**The electron affinity of films with (100) faces: locating a chosen value**

One at a time, 8 films with (100) faces are calculated with revPBE in SIESTA 5.4.2 until one shows an electron affinity of 2.962 eV, within 0.100 eV. Prior to the calculations, PBE was used to relax the crystal structures. Listed below is the band gap of each candidate, taken from earlier calculations.

| candidate | crystal structure | film | band gap (eV) |
|---|---|---|---|
| Zn2CdSeS2(100) | Imm2 | 4.0 Å | 2.764 |
| AlGaO3(100) | C2/m | 5.2 Å | 2.278 |
| TaVO5(100) | Pmn2_1 | 3.8 Å | 2.188 |
| Al2GaAs3(100) | I-4m2 | 8.1 Å | 1.201 |
| Al4GaAs2P3(100) | Imm2 | 7.9 Å | 1.386 |
| YSc4N5(100) | C2/m | 18.8 Å | 0.329 |
| HfO2(100) | P4_2/nmc | 7.2 Å | 3.837 |
| SrZrTiPbO6(100) | I-4 | 5.7 Å | 3.272 |

Earlier results for films with (100) faces show that those with a larger band gap mostly have a smaller electron affinity, which guides the choice among these candidates.

1. For Al2GaAs3(100), the first candidate, the result is 3.840 eV.
2. Next, because the value is too high, comes TaVO5(100), whose band gap of 2.188 eV is larger. Its result is 4.376 eV.
3. With TaVO5(100), the result moved further from the target, against the guide, so the band gap alone does not settle the matter. The search goes on. Since the result is too high, the next candidate has a larger band gap. This is SrZrTiPbO6(100), at 3.272 eV, and it gives 1.314 eV.
4. By a linear estimate from the last two results, the target corresponds to a band gap of about 2.689 eV. The closest remaining candidate, Zn2CdSeS2(100) at 2.764 eV, gives 2.876 eV.

Since this is within the tolerance of the target value, this crystal is the one that was looked for, found after four runs.